Goal: find which of 8 single layers has an ionisation energy of 5.84 eV, within 0.06 eV. The ionisation energy is calculated for one candidate at a time with HSE03 in VASP 6.6.1. Structures were relaxed beforehand with PBEsol. The candidates, with band gap as known from earlier calculations:

```
candidate   band gap (eV)
SnSe2               1.254
ZrTi3Se4S4          0.157
TiCdBr3Cl3          2.631
Hf3SnSe7S           0.692
BaBi2Te4            1.535
ZrHf2Se6            0.930
WO2                 1.891
Ga3As2N             1.042
```

For single layers, earlier calculations found a higher ionisation energy mostly where the band gap is larger. The next candidate is picked on that basis. Starting with BaBi2Te4: 6.00 eV. That is too high, so the next candidate should have a smaller band gap: SnSe2, with 1.254 eV, which gives 6.39 eV. The result for SnSe2 moved away from the target, against the rule of thumb, so the band gap is not all that counts. The search goes on. Since the value is too high, ZrHf2Se6 is tried next for its smaller band gap of 0.930 eV. It gives 5.86 eV. Found after three runs: this crystal is within the tolerance of the target value.